The question here is at which biaxial strain in the (010) plane the strain normal to the plane of WGeO4 (Pnna) reaches -0.198 %, within 0.040 %. I answered it with PET-OMAD-S calculations in UPET. The calculations can only be done at -1, -0.5, +0.5 and +1 %.

The first run, at +1 %, gives -0.429 %.
So far the result is too low. Since a crystal that is stretched in a plane usually gets thinner across it, the next setting should be +0.5 %. The run with +0.5 % gives -0.198 %.
The search ends here. The setting +0.5 % gives -0.198 %, which meets the target.